In this section, 13 crystals of two elements were searched for one with a band gap of 1.8 eV to within 0.2 eV. The runs were made one after another with PBE+D2 in Quantum ESPRESSO.

Before the search, the mean atomic mass of every candidate was available. These values are listed in the table that follows.

```
candidate	mean atomic mass (u)
CuI (zinc blende)	95.2
AlN (zinc blende)	20.5
MoS2 (P6_3/mmc)	53.4
CoTe2 (CdI2 type)	104.7
NiO2 (P-3m1)	30.2
MnCl2 (CdI2 type)	41.9
MoSe2 (P6_3/mmc)	84.6
MgO (rock salt)	20.2
TiO2 (Fd-3m)	26.6
SbTe (P6_3/mmc)	124.7
MnCl2 (R-3m)	41.9
SrF2 (fluorite)	41.9
CoPd (WC type)	82.7
```

The selection was guided by earlier results for crystals of two elements, in which the band gap was mostly smaller where the mean atomic mass was higher.

Starting with TiO2, the calculation gave 3.3 eV. The value lay above the target. The next candidate therefore had a higher mean atomic mass: MoS2, with 53.4 u, which gave 0.9 eV. As the value was below the target, MnCl2 (CdI2 type) was calculated next, having a lower mean atomic mass, 41.9 u. It gave 1.7 eV. The search ended with MnCl2 (CdI2 type), whose value of 1.7 eV was close enough to 1.8 eV.